The aim is to find the thickness of a film with (100) faces at which Hf4CuAg (C2/m) has a mean nearest-neighbour distance of 2.846 Å, within 0.003 Å. Each run is a PBEsol calculation in GPAW 26.7.0. The choice of setting is restricted to 5.7, 11.3, 17 and 22.7 Å.

The search begins at 17 Å, which gives 2.837 Å. This is under the target. A second point is needed to see which way to move, so the next run is at 11.3 Å: 2.821 Å. The direction was wrong. Going to the other side, at 22.7 Å, gives 2.845 Å. That meets the target of 2.846 Å. Search complete.